At what biaxial strain in the (0001) plane does the band gap of Rb4PdPtC4 (P-3m1) come to 1.519 eV, within 0.010 eV? This is settled by calculations with VASP using r2SCAN+rVV10. Before these calculations, all structures were relaxed using PBEsol. It should be kept in mind that the available settings are limited to -3, -1.5, 0, +1.5 and +3 %.

The search begins at 0 %, where the result is 1.407 eV. The result falls short of the target, but one run alone does not reveal which way to move, so a further calculation at +1.5 % follows and gives 1.349 eV. The last two results, joined by a straight line, point to a setting of about −2.9 %. The nearest one, −3 %, gives 1.523 eV. As this result falls within the tolerance around the target of 1.519 eV, the search stopped at this point.